We sought the share of Sb replaced by Bi at which Li3Sb (Fm-3m) had a maximum zone-centre vibration frequency of 389 cm⁻¹, within 1 cm⁻¹, and answered the question with PBEsol in VASP 6.6.1. Only the settings 0, 33.3, 66.7 and 100 % were open to calculation.

Starting at 0 %, the calculation gave 402 cm⁻¹.
The first run used the extreme setting at one end of the available range, and its value was already too high. Only settings on one side of it could therefore bring the value down, and the next run used 33.3 %, which gave 400 cm⁻¹.
Moving further in the same direction, to 100 %, gave 382 cm⁻¹, since the last step had not gone far enough.
A linear estimate from the last two runs placed the target near 74 %. The run was made at the nearest available setting, 66.7 %, and gave 388 cm⁻¹.
With 388 cm⁻¹ at 66.7 %, the target was met, and no further runs were needed. The search had taken four runs.

The following table gathers all the runs in the order in which they were made.

\begin{tabular}{lr}
\hline
share replaced (\%) & max. vibration at Γ (cm⁻¹) \\
\hline
0 & 402 \\
33.3 & 400 \\
100 & 382 \\
66.7 & 388 \\
\hline
\end{tabular}